The aim is to identify which of 11 crystals that contain hafnium has a formation energy of -0.656 eV/atom, within 0.100 eV/atom. The formation energy is calculated for one candidate at a time with r2SCAN in VASP. For each candidate, the mean nearest-neighbour distance has been obtained in earlier calculations. These values are listed here.

```
candidate,structure,mean nearest-neighbour distance (Å)
ZrHfInC,P-6m2,2.50
Hf3Ta3C2N,P3,2.20
HfNb2CN2,P-3m1,2.21
Hf2InAgO6,I-42m,2.14
HfC,P6_3mc,2.15
HfPdGe,half-Heusler,2.64
CaZrHfPbO6,R3m,2.10
SrHf2SnO6,P4/mmm,2.22
Sc2HfGeO7,Cm,1.88
ZrHfSi2Se8,C222,2.48
HfTi2MoO8,Imm2,1.97
```

The choice of candidates is guided by earlier results for crystals that contain hafnium, in which a larger mean nearest-neighbour distance mostly goes with a higher formation energy.

The search begins with Hf2InAgO6, giving -2.655 eV/atom.

Being below the target, the result points to a larger mean nearest-neighbour distance. For ZrHfSi2Se8 (mean nearest-neighbour distance 2.48 Å), the calculation gave -0.704 eV/atom.

This is within the tolerance of the target, so this crystal is the one sought, and the search was ended after two runs.